**Looking for the strain along [11-20] under uniaxial stress that gives SrPbCl4 (R-3m) the wanted mean nearest-neighbour distance**

This search looks for the strain along [11-20] under uniaxial stress that brings the mean nearest-neighbour distance of SrPbCl4 (R-3m) to 3.019 Å (tolerance 0.002 Å). Calculations use PBE in Quantum ESPRESSO 7.5. The available settings are limited to 0, +1.5, +3 and +4.5 %, and the answer must be sought among these.

Starting point 0 %, result 3.044 Å. Since the first run already used an extreme setting and its value was too high, the search can only move one way. +1.5 % is next and gives 3.031 Å. The linear estimate says about +2.9 %. We ran the nearest available setting, +3 %, and got 3.019 Å. Close enough to 3.019 Å, so we're done.